### A crystal with the target minimum direct gap among crystals of space group R3m

The aim of this search is a minimum direct gap of 0.747 eV within 0.100 eV among 12 crystals of space group R3m. The minimum direct gap of each candidate was calculated individually with TPSS in VASP.

For reference, the candidates and their volume per atom, known from earlier calculations, are:

```
candidate   volume per atom (Å³)
Tl3AsSe3                  29.540
BaTiO3                    12.874
SiC                       10.391
GaAlP2                    20.653
AlBAs2                    18.566
Cd2SnPb2S5                23.721
Si4GePbN8                  9.808
AlBP2                     16.139
AlPN2                     10.458
AlBN2                      8.295
Sc2AlInN4                 11.078
Zn2TeS                    24.046
```

To choose among the candidates, I relied on earlier results for crystals of space group R3m: in these, the minimum direct gap is mostly smaller where the volume per atom is larger.

1. The minimum direct gap of Tl3AsSe3, the first candidate, is 0.571 eV.
2. The value is below the target. Moving to a smaller volume per atom, I calculated Cd2SnPb2S5, whose volume per atom is 23.721 Å³, and found 0.735 eV.

That is within the tolerance of the target, and I stopped the search at this crystal.